The task is to find the strain along [110] under uniaxial stress that gives NaLaTi2O6 (P4/mmm) a uniaxial stress of -4.301 GPa. The result may differ from the target by 0.400 GPa. Each run uses PBEsol in VASP. Calculations are available only at -1.6, -0.8, +0.8 and +1.6 %.

The search starts at +0.8 %. The result is 2.033 GPa. The current value is too high. From physics, more stretching needs more tensile stress. The search therefore moves to -1.6 %. This run gives -4.183 GPa. This value, -4.183 GPa at -1.6 %, lies within the tolerance. The search ends here after two runs.